On the share of In replaced by Al required for a given lattice parameter a of Sc3In2N5 (I4/mmm)

This section seeks the share of In replaced by Al that brings the lattice parameter a of Sc3In2N5 (I4/mmm) to 3.142 Å within 0.007 Å, using a series of PBE calculations in VASP. The set of settings at which calculations were possible is limited to 0, 25, 50, 75 and 100 %.

The starting point is 50 %, for which the calculation returns 3.178 Å. The value lies above the target. To establish the direction in which to proceed, a second run is made at 75 %, with the result 3.142 Å. The target is thus reached within the tolerance, and the search ends here.